Share of In replaced by Ga as a handle on the bulk modulus of InP (zinc blende)

What we want is the share of In replaced by Ga at which InP (zinc blende) has a bulk modulus of 59.94 GPa, give or take 0.80 GPa. To find it, we run PBE calculations in Quantum ESPRESSO 7.5. The runs available to us cover 0, 25, 50, 75 and 100 %, and nothing in between.

At 75 %, the first calculation comes out at 71.49 GPa.

The result is too high. To find out which way to go, we need a second point, taken at 50 %, and it comes out at 67.07 GPa.

A straight line through the last two runs hits the target at about 10 %. The nearest available setting is 0 %, and there we get 60.03 GPa.

That is within the tolerance, so we stop.